Which of 14 crystals of space group C2/m that contain oxygen has a minimum direct gap of 0.64 eV within 0.10 eV is determined by TPSS calculations in VASP 6.6.1, one candidate at a time. Structural relaxation preceded these calculations and was done with PBEsol. The candidates, with their known mean atomic mass:

```
candidate  mean atomic mass (u)
Bi4BrNO4                   99.4
Bi4INO4                   104.1
LaTaSn2O6                  65.3
AlInO3                     38.0
AgBiO2                     87.2
Bi4NClO4                   94.9
LaTaPb2O6                  83.0
Ba2TaBiO6                  76.1
VInO4                      38.3
HfTi3O8                    37.5
Ba2LaTaO6                  69.1
AgSbO2                     65.4
ScInO3                     41.6
LaMg2TaO6                  46.4
```

For crystals of space group C2/m that contain oxygen, earlier results show that a higher mean atomic mass mostly goes with a smaller minimum direct gap, and the choice of candidates follows this.

1. First, VInO4 is calculated: 3.16 eV.
2. To lower the result, Bi4NClO4 is chosen for its higher mean atomic mass of 94.9 u. It gives 0.67 eV.

At 0.67 eV, Bi4NClO4 reaches the target of 0.64 eV. In total, two runs were needed.